# Finding the share of Te replaced by S that gives Mg3CdTe3Se (Pmm2) a chosen Debye temperature

At which share of Te replaced by S does Mg3CdTe3Se (Pmm2) reach a Debye temperature of 223.08 K, within 5.00 K? We determine this by PET-MAD-S 1.6 calculations with UPET 0.3.1. In this protocol, the allowed settings are fixed to 0, 33.3, 66.7 and 100 %. Intermediate settings cannot be run.

Run 1 is made at 0 %. Result: 189.50 K.
The first run used a setting at one end of the available range, and its result came out too low. Only settings on one side are left to try, so the next run uses 33.3 %. It gives 220.88 K.
With this, the target of 223.08 K is met within the tolerance, and the search stops.